Calculations with PET-OMat-S, carried out in UPET for one candidate after another, are used to find which of 9 crystals of three elements has a Young's modulus of 244.8 GPa within 8.0 GPa. For every candidate the volume per atom is already known from earlier calculations. The table below collects these values.

```json
[
  {"candidate": "HfPbO3 (cubic perovskite)", "volume per atom (Å³)": 14.3},
  {"candidate": "FeHgSb2 (P-3m1)", "volume per atom (Å³)": 22.3},
  {"candidate": "ZrHf3N4 (Cmmm)", "volume per atom (Å³)": 11.8},
  {"candidate": "NiPtSi (P3m1)", "volume per atom (Å³)": 13.6},
  {"candidate": "TaNb2C3 (Amm2)", "volume per atom (Å³)": 11.7},
  {"candidate": "SrSnS2 (P2_1/c)", "volume per atom (Å³)": 27.5},
  {"candidate": "Li2GeTe3 (Imm2)", "volume per atom (Å³)": 31.1},
  {"candidate": "IrMoO5 (Amm2)", "volume per atom (Å³)": 13.4},
  {"candidate": "Hf3RuN2 (Cc)", "volume per atom (Å³)": 14.2}
]
```

Previous results for crystals of three elements indicate that a larger volume per atom mostly comes with a lower Young's modulus. Candidates are chosen with this in mind.

1. Calculated first, HfPbO3 has a Young's modulus of 223.1 GPa.
2. Since the value falls short of the target, the search moves to IrMoO5, whose volume per atom of 13.4 Å³ is smaller. Its result is 209.2 GPa.
3. The step to IrMoO5 did not bring the value closer to the target, despite the rule of thumb. Evidently the volume per atom is not the only factor, and the search proceeds. Since the value falls short of the target, the search moves to TaNb2C3, whose volume per atom of 11.7 Å³ is smaller. Its result is 248.6 GPa.

Since this falls within the tolerance, the search is complete and this crystal is the answer.